We're looking among 10 crystals of space group P4/mmm for one with a maximum zone-centre phonon frequency without LO shift of 458.40 cm⁻¹, give or take 9.00 cm⁻¹. Each candidate is calculated with PET-OMat-S in UPET, one after the other.

The mean atomic mass of every candidate is known in advance, so here it is.

| candidate | mean atomic mass (u) |
|---|---|
| NbZn2Ni9 | 62.66 |
| CsRbSn2Cl6 | 66.85 |
| Ti2VSi | 43.69 |
| Al9CuAg2 | 43.51 |
| Fe5Co2PdPt2 | 89.37 |
| Ta2CoCu | 121.09 |
| Fe6PdPt | 79.57 |
| HfGeO4 | 52.52 |
| Mg2ZnPd | 55.10 |
| MnSi2 | 37.04 |

So for crystals of space group P4/mmm, the earlier results suggest a rule: when the mean atomic mass is higher, the maximum zone-centre phonon frequency without LO shift is mostly lower. We use that to pick candidates.

The first candidate is Ti2VSi, which gives 342.71 cm⁻¹. The result is below the target, so we pick a crystal with a lower mean atomic mass, namely MnSi2 at 37.04 u, and get 454.13 cm⁻¹. So this crystal is the match, and the search ends after two runs.